At which share of Pb replaced by Sn does the lattice parameter a of HgPb3Te3Se (Amm2) reach 4.433 Å, within 0.005 Å? This is determined by calculations with PBEsol in VASP. Calculations can be carried out at 0, 33.3, 66.7 and 100 % and at no other settings.

The search begins at 33.3 %, which gives 4.499 Å. Above target. To learn the direction, 0 % is tried next: 4.532 Å.

The linear estimate is about 100 %. Nearest setting: 100 %. Result: 4.431 Å. This falls within the tolerance, so no further settings were tried.